At which biaxial strain in the (001) plane does the strain normal to the plane of YNiSb (half-Heusler) reach 0.394 %, within 0.070 %? Calculations with r2SCAN in GPAW answer this. Runs can be performed at -1.6, -0.8, +0.8 and +1.6 % and at no other setting.

The first run, at +0.8 %, gives -0.340 %. With the value too low and given that a crystal that is stretched in a plane usually gets thinner across it, the next run uses -0.8 %. It gives 0.359 %. This meets the target within the tolerance, and no further runs are needed.